The search covers 10 films that contain titanium, and ends when a candidate with a density of states near the Fermi level of 0.553 states/eV per atom, within 0.030 states/eV per atom, is found. Each PBEsol calculation is done in the unnamed plane-wave code.

The mean nearest-neighbour distance of each candidate, known from earlier calculations, is listed below.

| candidate | crystal structure | film | mean nearest-neighbour distance (Å) |
|---|---|---|---|
| Ti5AlSb2(101) | I4/mcm | 6.9 Å | 2.70 |
| TiWO4(100) | Cmmm | 13.3 Å | 1.91 |
| TiVC2(110) | P4/mmm | 16.8 Å | 2.06 |
| TiAu(110) | Pmma | 3.6 Å | 2.66 |
| TiMnSb2(11-20) | – | 8 Å, Ti at the surface | 2.68 |
| ZrTi4N5(100) | C2/m | 8.8 Å | 1.99 |
| Ti3Al2Mo(11-20) | P-3m1 | 8.9 Å | 2.65 |
| LiTi2O4(010) | Imm2 | 8.0 Å | 1.90 |
| Ti2SiGe(010) | P2_1/m | 5.4 Å | 2.48 |
| TiAl(010) | C2/m | 7.3 Å | 2.67 |

Among films that contain titanium, a larger mean nearest-neighbour distance has mostly gone with a higher density of states near the Fermi level in earlier results. The search uses this to pick the next candidate.

LiTi2O4(010) is tried first and gives 0.306 states/eV per atom. As the result is too low, the search moves to a larger mean nearest-neighbour distance, choosing ZrTi4N5(100) (1.99 Å). This gives 0.427 states/eV per atom. A straight line through the last two results puts the target at a mean nearest-neighbour distance of about 2.08 Å. Of the candidates left, TiVC2(110) comes nearest (2.06 Å), and it gives 0.370 states/eV per atom. For TiVC2(110) the result moves away from the target, which shows that the mean nearest-neighbour distance does not decide everything. As the result is too low, the search moves to a larger mean nearest-neighbour distance, choosing Ti2SiGe(010) (2.48 Å). This gives 0.536 states/eV per atom. This is the crystal that matches 0.553 states/eV per atom, so the search finishes here.